Using TPSS in VASP, I calculated the ionisation energy for one candidate at a time, to find which of 13 films with (100) faces reaches 5.791 eV within 0.100 eV. For the structures themselves, I relied on an earlier relaxation with r2SCAN. From earlier calculations, the band gap of every candidate is already known. The values are as follows.

| candidate | crystal structure | film | band gap (eV) |
|---|---|---|---|
| SrZrO3(100) | Pnma | 8.7 Å | 3.698 |
| ThSO(100) | P4/nmm | 5.9 Å | 2.562 |
| RbO(100) | Immm | 10.4 Å | 1.094 |
| HfO2(100) | rutile | 12.0 Å | 4.233 |
| Pb2SeS(100) | P4/nmm | 4.3 Å | 1.749 |
| Mg2SeS(100) | Pmmn | 9.4 Å | 1.395 |
| LaLuO3(100) | P2_1/m | 11.9 Å | 3.489 |
| CdPb2S3(100) | Immm | 8.0 Å | 1.477 |
| HfSnO4(100) | P2_1/m | 11.3 Å | 2.277 |
| SiGeO4(100) | Cmmm | 6.1 Å | 3.596 |
| Cd2TeSe(100) | Pmn2_1 | 8.9 Å | 1.569 |
| CuBiSeO(100) | P4/nmm | 7.8 Å | 0.547 |
| GaAlN2(100) | Pca2_1 | 13.6 Å | 2.274 |

Among films with (100) faces, a larger band gap has mostly gone together with a higher ionisation energy in earlier results, and this guided the search.

Starting with ThSO(100), I obtained an ionisation energy of 5.311 eV. Since this falls short of the target, I turned to a crystal with a larger band gap, namely LaLuO3(100) (3.489 eV), and obtained 5.215 eV. The result for LaLuO3(100) moved away from the target, against the rule of thumb, so the band gap is evidently not all that counts. I continued the search nonetheless. As the value was too low, I moved to SrZrO3(100), whose band gap of 3.698 eV is larger. It gave 5.785 eV. This crystal is therefore the one sought, found after three runs.